### Finding a crystal with a chosen substitution energy among bromine-doped crystals

The target is a substitution energy of -0.37 eV, within 0.06 eV, among 11 bromine-doped crystals. Calculations with PET-MAD-S 1.6+D3(BJ) in UPET 0.3.1 were done for one candidate at a time.

The following table shows the distance to the site's neighbours of each candidate, which was obtained in earlier calculations.

\begin{tabular}{lrrr}
\hline
candidate & crystal structure & defect & mean distance to neighbours (Å) \\
\hline
SnSe2 & CdI2 type & Br-doped, cell of 27 atoms & 2.9165 \\
W4TeSe6S & P3m1 & Br-doped, cell of 48 atoms & 2.5631 \\
WMoS4 & P-3m1 & Br-doped, cell of 48 atoms & 2.5934 \\
Zr3Se4S2 & R3 & Br-doped, cell of 36 atoms & 2.8469 \\
TiS2 & CdI2 type & Br-doped, cell of 27 atoms & 2.6774 \\
HfSe2 & CdI2 type & Br-doped, −3\% biaxial strain in the (0001) plane, cell of 27 atoms & 2.7656 \\
Mo2TeSe3 & P3m1 & Br-doped, −3\% biaxial strain in the (0001) plane, cell of 24 atoms & 2.5783 \\
GaTlTeSe & R3m & Br-doped, cell of 28 atoms & 2.7031 \\
Sb2Te2Se & P-1 & Br-doped, cell of 30 atoms & 3.1831 \\
Ga2SeS & P3m1 & Br-doped, cell of 32 atoms & 2.6145 \\
W3MoTe8 & Pmm2 & Br-doped, cell of 24 atoms & 2.5730 \\
\hline
\end{tabular}

In earlier results for bromine-doped crystals, the distance to the site's neighbours and the substitution energy mostly move in opposite directions, with a larger distance to the site's neighbours going with a lower substitution energy, and this guided the choice.

1. The search started with Br-doped Ga2SeS, giving a substitution energy of 1.00 eV.
2. As this is too high, a crystal with a larger distance to the site's neighbours was needed, and Br-doped SnSe2, at 2.9165 Å, gives -0.92 eV.
3. A linear estimate based on the last two results suggests a distance to the site's neighbours of about 2.8300 Å. Of the remaining crystals, Br-doped Zr3Se4S2 (2.8469 Å) lies nearest to this, and its result is -0.37 eV.

Since this is within the tolerance, the search ended here with the crystal that was being looked for, having needed three runs.